This search covers 10 crystals of three elements. The target effective hole mass is 0.7 mₑ, with a tolerance of 0.1 mₑ. One candidate at a time is calculated with PBEsol, using VASP 6.6.1.

We already have the band gap of each candidate from earlier calculations. The values are as follows.

```
candidate,structure,band gap (eV)
CaCu2O2,I4_1/amd,1.4
Zr2Hf3O10,R-3m,3.5
ZnSnP2,I-42d,0.8
CsBiF4,R-3m,4.6
Ca2BrCl3,Pm,4.8
Ga5BP6,Cm,1.1
Mg4Ta2O9,P321,1.1
AlGaS3,R-3c,1.2
Ba3SnO4,Amm2,1.5
ZrRhAs,half-Heusler,1.3
```

For crystals of three elements, earlier results link band gap and effective hole mass. When the band gap is larger, the effective hole mass is mostly larger as well. This guides the search.

First, Ga5BP6 is calculated. Its effective hole mass is 0.2 mₑ. The value is too low. We therefore choose a crystal with a larger band gap. That crystal is Ba3SnO4, with 1.5 eV. It gives 0.7 mₑ. This value is close enough to 0.7 mₑ. The search is complete after two runs.